The task is to identify, from 15 films that contain aluminium, a crystal whose band gap equals 1.385 eV within 0.070 eV. I proceed candidate by candidate, calculating the band gap with r2SCAN in VASP.

From earlier calculations, the mean nearest-neighbour distance of each candidate is already known. I list these values in the following table.

| candidate | crystal structure | film | mean nearest-neighbour distance (Å) |
|---|---|---|---|
| AlInSbP(11-20) | R3m | 8.6 Å | 2.4670 |
| Ti3Al2Ga(100) | C2/m | 12.6 Å | 2.7674 |
| AlGa2N3(100) | Cmc2_1 | 4.7 Å | 1.8547 |
| AlGaSbAs(11-20) | R3m | 4.2 Å | 2.4525 |
| Al5Ag(100) | C2/m | 21.0 Å | 2.8132 |
| Al2GaAsP2(010) | Imm2 | 7.8 Å | 2.3502 |
| Al4GaSb2As3(11-20) | R3m | 6.2 Å | 2.4878 |
| MgAl2Cu(001) | Cmcm | 3.5 Å | 2.5114 |
| AlSb(110) | zinc blende | 17.6 Å | 2.6658 |
| AlRh3(0001) | P6_3/mmc | 4.3 Å | 2.5801 |
| AlGa2InP4(010) | Cm | 9.8 Å | 2.3579 |
| Sc2AlSi2(100) | P4/mbm | 16.4 Å | 2.5496 |
| Al6NiPt2Ru3(010) | Cmmm | 19.2 Å | 2.5398 |
| AlGa2Sb3(11-20) | P3m1 | 8.8 Å | 2.6485 |
| HfAl2(10-10) | P6_3/mmc | 13.5 Å | 2.7212 |

Among films that contain aluminium, a larger mean nearest-neighbour distance has mostly gone together with a smaller band gap in earlier results, and I let this guide my choice.

I began with HfAl2(10-10), for which the band gap comes out as 0.000 eV.

This is too low, so I turned to a crystal with a smaller mean nearest-neighbour distance: Al2GaAsP2(010), whose mean nearest-neighbour distance is 2.3502 Å. It gives 1.532 eV.

A linear estimate from the last two results places the target near a mean nearest-neighbour distance of 2.3858 Å. The closest remaining candidate is AlGa2InP4(010) (2.3579 Å), which gives 1.901 eV.

With AlGa2InP4(010) the value went the wrong way, against the expected tendency. Clearly the mean nearest-neighbour distance does not settle the matter alone, and the search goes on. As the value is too high, I went on to MgAl2Cu(001), whose mean nearest-neighbour distance of 2.5114 Å is larger. The calculation gives 0.000 eV.

From the last two results, a linear estimate gives a mean nearest-neighbour distance of about 2.3996 Å for the target. The candidate left with the closest mean nearest-neighbour distance is AlGaSbAs(11-20) (2.4525 Å), and it gives 1.805 eV.

The straight line through the previous two points meets the target at a mean nearest-neighbour distance near 2.4662 Å. I chose AlInSbP(11-20), at 2.4670 Å, as the nearest remaining candidate and found 1.391 eV.

I stop here, since this crystal meets the target of 1.385 eV.